For CdSe (wurtzite), we look for the strain along [0001] under uniaxial stress at which the volume per atom comes to 29.85 Å³, within 0.01 Å³. Each run is a calculation with PBE in VASP 6.6.1. Calculations are available only at the following settings: -1, -0.5, 0, +0.5 and +1 %.

Our starting point is +0.5 %, which gives 29.90 Å³. The value so far is too high. Since stretching a crystal usually gives it more volume, the next setting should lie on the side this indicates, so we try -0.5 %. It gives 29.78 Å³.

If we draw a straight line through the last two results, it meets the target near +0.08 %. We run at 0 %, the closest setting available, and obtain 29.84 Å³. The search therefore ends after three runs, since the result is within the tolerance.